Sought: the biaxial strain in the (0001) plane at which SiC2 (P3m1) has a mean nearest-neighbour distance of 1.716 Å, within 0.002 Å. Calculated with PBE in VASP 6.6.1. The available settings are limited to -3.6, -2.4, -1.2 and 0 %.

First run at 0 %: 1.726 Å. So far the result is too high, and because stretching a crystal usually moves its atoms apart, the search moves to -1.2 %: 1.715 Å. The result is within the tolerance, and the search stops.